Exercise: search 10 crystals that contain cadmium for a formation energy of −0.3444 eV/atom. The tolerance is 0.0700 eV/atom. We calculate one candidate at a time with PBEsol in VASP. The table lists the volume per atom of each candidate. These values come from earlier calculations.

```
candidate      structure  volume per atom (Å³)
MnCrCdO4            C2/c                 11.41
Mg2Zn3CdO6          P31m                 12.49
CdCuSi              Fmmm                 15.76
Mg4CdS5             P3m1                 22.97
Y2Al3Cd3           P-6m2                 23.59
Mg7Zn2CdSe4S6         P1                 23.33
CdAu3              Fm-3m                 17.63
MnCdTe2           P4/mmm                 25.28
Cd4Te2SeS         P4/mmm                 24.27
CdCu2SnO4           C2/m                 13.93
```

Earlier results give us a guide for crystals that contain cadmium. The volume per atom and the formation energy mostly rise together in them. So a larger volume per atom points to a higher formation energy. We start with Mg2Zn3CdO6. The calculation gives −1.8155 eV/atom. This is too low. So we choose a crystal with a larger volume per atom: Mg4CdS5, with 22.97 Å³. It gives −1.2594 eV/atom. That value is too low. A larger volume per atom should help, so we try MnCdTe2 (25.28 Å³). The result is −0.0650 eV/atom. A linear estimate from the last two results suggests a volume per atom of about 24.74 Å³. Among those left, Cd4Te2SeS is nearest, at 24.27 Å³. Its result is −0.3115 eV/atom. That is close enough to −0.3444 eV/atom. This crystal is our answer.